## Tuning the volume per atom of Co3NiSi8 (C2/m) by biaxial strain in the (100) plane

Using r2SCAN in the unnamed plane-wave code, we look for the biaxial strain in the (100) plane at which the volume per atom of Co3NiSi8 (C2/m) comes to 12.340 Å³, with a tolerance of 0.040 Å³. Only the settings -1.5, 0, +1.5 and +3 % are open to us for calculations.

We begin with a run at 0 %, which gives 12.572 Å³.
So far the result is too high. We know that stretching a crystal usually gives it more volume. This points to -1.5 %, which yields 12.337 Å³.
The search stops here, with two runs in total, because this value matches 12.340 Å³ closely enough.